Among 15 sulfur-doped crystals, the aim is to find one whose change in volume per atom is 4.300 %, within 0.200 %. Each candidate is calculated in turn with PET-OMat-S using UPET.

Earlier calculations give the distance to the site's neighbours of each candidate, as listed below.

| candidate | crystal structure | defect | mean distance to neighbours (Å) |
|---|---|---|---|
| Si5GeN8 | I-4 | S-doped, cell of 28 atoms | 2.1337 |
| Al3SbAs2 | I-4m2 | S-doped, cell of 30 atoms | 2.4791 |
| Ga4CdSb4Se | R3m | S-doped, cell of 30 atoms | 2.5668 |
| GaIn3N4 | P3m1 | S-doped, cell of 32 atoms | 2.4066 |
| Al2Ga3InN6 | Cm | S-doped, cell of 36 atoms | 2.2664 |
| Si3Ge3N8 | R3 | S-doped, cell of 28 atoms | 2.1812 |
| GaIn3BiAs3 | Amm2 | S-doped, cell of 32 atoms | 2.7330 |
| NbAlO4 | C2/m | S-doped, cell of 48 atoms | 2.2195 |
| CdP2 | I4_122 | S-doped, cell of 24 atoms | 2.1763 |
| ScAl2InN4 | R3m | S-doped, cell of 32 atoms | 2.3964 |
| RbCl | R-3m | S-doped, +1% biaxial strain in the (111) plane, cell of 32 atoms | 3.4589 |
| SiGe | R-3m | S-doped, cell of 32 atoms | 2.5311 |
| Al3GaIn3As7 | R3m | S-doped, cell of 42 atoms | 2.5584 |
| SrCuP | P6_3/mmc | S-doped, cell of 24 atoms | 2.5088 |
| Zn2PBr | R3m | S-doped, +1% biaxial strain in the (0001) plane, cell of 28 atoms | 2.3798 |

The choice is guided by a trend seen in earlier results for sulfur-doped crystals: those with a larger distance to the site's neighbours mostly show a smaller change in volume per atom. The first candidate is S-doped SrCuP, with a change in volume per atom of 0.313 %. That is too low, so a crystal with a smaller distance to the site's neighbours comes next: S-doped Si5GeN8, whose distance to the site's neighbours is 2.1337 Å. It gives 4.121 %. This is the crystal the search was looking for, found after two runs.